For In4Sb3As (P-43m), which share of Sb replaced by P gives a volume per atom of 35.03 Å³? A result within 0.40 Å³ counts. We find out with PBE in VASP 6.6.1. The calculations can be done at 0, 33.3, 66.7 and 100 %. No other settings are available.

Our first setting is 33.3 %. It gives 32.11 Å³. That is too low. One run does not tell us which way to go, so we try a second setting, 0 %. It gives 34.76 Å³. The search ends here, after two runs, since this result meets the target within the tolerance.